Searching among crystals that contain cobalt for a target shear modulus

Among 12 crystals that contain cobalt, one is sought with a shear modulus of 35.09 GPa, within 2.00 GPa. Since each shear modulus must be calculated with EAM in LAMMPS 22 Jul 2025, the candidates are taken one by one. For each candidate, the volume per atom has already been calculated. These values are collected in the following table.

```
candidate    structure  volume per atom (Å³)
FeCo2Pt           P2/m                  11.9
AlCo         CsCl type                  10.9
CoNi8           I4/mmm                  10.9
CoPd5             C2/m                  14.2
Co2NiPt3          C2/m                  12.8
TiCo2Ag          P-6m2                  14.4
FeCo2Ni          P-6m2                  11.1
Co2NiPt           Amm2                  11.6
Ti4CoNiCu2      P2_1/m                  14.5
CoNiCu            P3m1                  11.3
Co3Ag             Pmmn                  12.8
Fe5Co6CuPt2       P4mm                  11.5
```

Earlier results for crystals that contain cobalt show that those with a larger volume per atom mostly have a lower shear modulus. This guides the choice of the next candidate.

The first candidate is CoNi8, and its shear modulus comes out as 83.24 GPa. Too high. We move to a larger volume per atom and take TiCo2Ag, whose volume per atom is 14.4 Å³. The result is 46.93 GPa. The result exceeds the target. The next candidate therefore has a larger volume per atom: Ti4CoNiCu2 (14.5 Å³), which gives 35.80 GPa. Ti4CoNiCu2 meets the target with 35.80 GPa.